A mean nearest-neighbour distance of 2.868 Å, within 0.040 Å, is sought among 16 crystals of three elements, calculating the candidates one by one with PET-OMat-S in UPET 0.3.1. For all candidates, the mean atomic mass is known in advance:

| candidate | mean atomic mass (u) |
|---|---|
| Rb3NbSe4 (I-42m) | 83.1 |
| NaAuSe (P4/nmm) | 99.6 |
| B2PN (Pmc2_1) | 16.7 |
| CaMn2Bi2 (P-3m1) | 113.6 |
| Hf3CN2 (P-3m1) | 95.9 |
| ScInN2 (R3m) | 46.9 |
| HfAgGe (I4/mmm) | 119.7 |
| Mn2WSn (Heusler) | 103.1 |
| Y2AlN3 (R3) | 41.1 |
| ZrPdSi2 (Pmc2_1) | 63.5 |
| InPS3 (Immm) | 48.4 |
| ZnHgS2 (P6_3mc) | 82.5 |
| ScAuP (P-62m) | 91.0 |
| LaPtSn (Pnma) | 150.9 |
| W3MoO12 (P4mm) | 52.5 |
| HfSnS4 (P-4m2) | 70.9 |

Earlier results for crystals of three elements show that those with a higher mean atomic mass mostly have a larger mean nearest-neighbour distance. The choice of candidate follows this rule.

1. Starting with Mn2WSn, the result is 2.640 Å.
2. This result is too low, so a crystal with a higher mean atomic mass is taken next: CaMn2Bi2, with a mean atomic mass of 113.6 u. It gives 2.899 Å.

This is the crystal in question, and no further candidates need be examined.